Among 13 point defects in crystals that contain nitrogen, one with a defect formation energy of −1.5 eV (tolerance 0.2 eV) is sought. Each candidate is calculated separately, PBEsol in the unnamed plane-wave code.

Earlier calculations give the outward shift of the neighbours of each candidate:

| candidate | crystal structure | defect | mean outward shift of neighbours (Å) |
|---|---|---|---|
| Nb2CN | Pmm2 | N vacancy, cell of 31 atoms | 0.033 |
| Sc3GeN2 | P6_3/mmc | Sc vacancy (3-fold site), cell of 35 atoms | 0.197 |
| Y3Sc4N7 | C2/m | Y vacancy (site 2 of 2), cell of 41 atoms | 0.163 |
| ScAlN2 | Pmmm | Al vacancy, +1.6% biaxial strain in the (100) plane, cell of 63 atoms | 0.249 |
| Nb2WCN2 | Amm2 | W vacancy, cell of 29 atoms | 0.123 |
| TiTa2Nb2N5 | I4/mmm | N vacancy (next to 2 Ta and 4 Ti), cell of 49 atoms | 0.062 |
| Al2GaInN4 | P-42m | Ga-on-In antisite, cell of 32 atoms | −0.146 |
| Hf2Ta3NbN6 | P-6m2 | Nb-on-Hf antisite, cell of 48 atoms | −0.013 |
| Sc3AlN4 | R-3m | N vacancy (next to 6 Sc), cell of 31 atoms | 0.058 |
| NiCN2 | Cmcm | C-on-Ni antisite, cell of 32 atoms | −0.026 |
| WMoN2 | Pmm2 | Mo vacancy (site 1 of 2), cell of 31 atoms | 0.057 |
| GaB2As2N | P3m1 | B-on-Ga antisite, cell of 54 atoms | −0.298 |
| Mg2SiSnN4 | Pc | N vacancy (site 1 of 4), cell of 31 atoms | 0.097 |

Among point defects in crystals that contain nitrogen, a larger outward shift of the neighbours has mostly gone with a higher defect formation energy in earlier results. The search uses this to pick candidates.

1. The search starts at the Sc vacancy in Sc3GeN2, which gives a defect formation energy of 4.4 eV.
2. Too high, so a crystal with a smaller outward shift of the neighbours is next: the Ga-on-In antisite in Al2GaInN4 (outward shift of the neighbours −0.146 Å). It gives −1.5 eV.

This crystal is the one that was looked for, and the search ends.